**Exercise: adjusting the biaxial strain in the (0001) plane to set the mean nearest-neighbour distance of Sb2S3 (R-3m)**

At what biaxial strain in the (0001) plane does the mean nearest-neighbour distance of Sb2S3 (R-3m) reach 2.703 Å, to within 0.002 Å? We answer this with calculations using PBE+D3(BJ) in CP2K. The runs are restricted to -2.4, -1.2, 0, +1.2 and +2.4 %, and no other settings can be used.

The first calculation is made at 0 % and gives 2.724 Å. The value so far is too high. Since stretching a crystal usually moves its atoms apart, the next setting should be −1.2 %, which gives 2.713 Å.

A straight line through the last two runs reaches the target at about −2.3 %. The nearest available setting is −2.4 %, which gives 2.703 Å. As this falls within the tolerance, we stop the search, having made three runs in total.